Which biaxial strain in the (001) plane brings the in-plane stress of MgZn3O4 (Pmm2) to -1.1 GPa within 0.2 GPa? PBE runs in GPAW 26.7.0 decide it. The settings are limited to -1.5, -0.75, +0.75 and +1.5 %.

Start at -0.75 %, giving -0.8 GPa. So far the value is too high. It is known that more stretching needs more tensile stress, so the next run uses -1.5 % and gives -1.6 GPa. The search ends with no setting in tolerance. The results for the neighbouring settings -1.5 % and -0.75 % bracket the target of -1.1 GPa. -0.75 % comes closest, at -0.8 GPa. Interpolating linearly between them gives about -1.03 %.